We look for the biaxial strain in the (11-20) plane at which GaInN2 (P3m1) has a band gap of 0.337 eV, within 0.008 eV, and run PBE calculations in ABINIT to find it. The data set contains runs at -3, -1.5, 0 and +3 % only.

The first run, at 0 %, gives 0.258 eV. Too low, but one run leaves the direction unknown. We therefore run at -1.5 %, which yields 0.311 eV. The value moves toward the target without reaching it. We continue to -3 % and obtain 0.351 eV. The search ends without a match. The target of 0.337 eV lies between the results for the neighbouring settings -3 % and -1.5 %, yet both miss the tolerance. Of the two, -3 % comes closest with 0.351 eV. Linear interpolation puts the target at roughly -2.5 %.